Among 15 crystals that contain nitrogen, we want one whose band gap is 4.5 eV, within 0.2 eV. The band gap comes from HSE06@PBE calculations in GPAW, one crystal at a time. Structure relaxation was a separate step. It used another method, r2SCAN. We already know the mean atomic mass of all candidates. The table gives it.

| candidate | structure | mean atomic mass (u) |
|---|---|---|
| Si6Ge3Sn3N16 | P1 | 34.52 |
| LaZrNO2 | Imma | 55.23 |
| InBN2 | P-4m2 | 38.41 |
| Ba2ZnN2 | I4/mmm | 73.61 |
| Zr3Ge3N8 | P-6 | 43.12 |
| Mg3ZnSi2Ge2N8 | P1 | 28.24 |
| Al2GaB3N6 | P31m | 20.01 |
| TaNO | C2/m | 70.32 |
| AlNO4 | P3_121 | 17.50 |
| AuSi2N3 | Cmc2_1 | 49.19 |
| AlN | wurtzite | 20.49 |
| B4PN3 | Cm | 14.53 |
| Zn2SiSnN4 | Pc | 41.70 |
| MgBe2N2 | P-3m1 | 14.07 |
| Zn5CdW2N8 | P1 | 57.44 |

Among crystals that contain nitrogen, the band gap is mostly smaller where the mean atomic mass is higher. This is known from earlier results. We choose candidates with it in mind.

1. Candidate 1 is AlN. We get a band gap of 5.6 eV.
2. The result is too high, so we go to a higher mean atomic mass. The next candidate is Si6Ge3Sn3N16 (mean atomic mass 34.52 u). We get 4.0 eV.
3. A straight line through the last two results reaches the target at a mean atomic mass of about 30.14 u. The nearest remaining candidate is Mg3ZnSi2Ge2N8, with 28.24 u. We get 4.6 eV.

So this crystal is the one we wanted. We stop.